# Screening crystals of space group P-6m2 that contain oxygen for a specified density of states near the Fermi level

It was to be found which of 12 crystals of space group P-6m2 that contain oxygen reaches a density of states near the Fermi level of 0.37 states/eV per atom, within 0.03 states/eV per atom. For this, the candidates were calculated one at a time with PBEsol, using Quantum ESPRESSO.

For each candidate the mean nearest-neighbour distance was known beforehand from earlier calculations, as shown in the following table.

| candidate | mean nearest-neighbour distance (Å) |
|---|---|
| Li2HfMoO4 | 2.07 |
| Nb4P2O | 2.26 |
| Ru2CO | 2.09 |
| Ru2GeO | 2.35 |
| Zr2SiO3 | 2.27 |
| Li2NbAgO4 | 1.99 |
| Ru2SiO | 2.30 |
| Ga2NiSnO6 | 1.96 |
| Zr2PbO3 | 2.33 |
| Hf2GeO3 | 2.27 |
| Sc2CuSO3 | 2.06 |
| In2CuSnO6 | 2.01 |

Among crystals of space group P-6m2 that contain oxygen, earlier results indicate that the density of states near the Fermi level is mostly higher where the mean nearest-neighbour distance is larger. This served as a guide in the search. The search was started with Li2NbAgO4, which gave 0.19 states/eV per atom. Too low, so the search moved to a larger mean nearest-neighbour distance, choosing Li2HfMoO4 at 2.07 Å. It gave 0.64 states/eV per atom. From a straight line through the last two results, a mean nearest-neighbour distance of about 2.02 Å would be needed. In2CuSnO6, with 2.01 Å, is the closest of those left and gave 0.24 states/eV per atom. A linear estimate from the last two results places the target at a mean nearest-neighbour distance of about 2.03 Å. The nearest remaining candidate is Sc2CuSO3, at 2.06 Å, which gave 0.35 states/eV per atom. With this value the target of 0.37 states/eV per atom is reached within the tolerance, and this crystal was taken as the answer after four runs.